### Choice of pressure for a target density of In2AgAu6Pd (P3m1)

Runs with PBE in the unnamed plane-wave code determine at which pressure the density of In2AgAu6Pd (P3m1) comes to 13.305 g/cm³, within 0.020 g/cm³. Results can be obtained for 0, 1, 2 and 4 GPa, but not for intermediate or other settings.

At 0 GPa, the first run yields 13.053 g/cm³. Because pressure raises the density, a value that is too low points to the next setting, 1 GPa. It gives 13.187 g/cm³.

A straight line through the two latest results meets the target near 1.9 GPa, so 2 GPa is run next. It gives 13.314 g/cm³. This satisfies the target within tolerance, and the search ends.